For ZrSn2Pb3O9 (Pmm2), the biaxial strain in the (001) plane is varied until the density comes within 0.01 g/cm³ of 8.64 g/cm³, with each setting calculated in the unnamed plane-wave code at the PBEsol level. Runs are restricted to the settings -0.5, 0, +0.5 and +1 %.

A first calculation at 0 % yields 8.68 g/cm³. The value obtained so far is too high. Since stretching a crystal usually lowers its density, the next run is made with +1 %, which gives 8.58 g/cm³. A linear estimate places the target at about +0.40 %. Since +0.5 % is the nearest setting available, the next run is made there, with a result of 8.63 g/cm³. This is within the tolerance around the target of 8.64 g/cm³, and the search is ended after three runs.

For reference, all runs are tabulated below in order of execution.

```json
[
  {"strain (%)": 0, "density (g/cm³)": 8.68},
  {"strain (%)": 1, "density (g/cm³)": 8.58},
  {"strain (%)": 0.5, "density (g/cm³)": 8.63}
]
```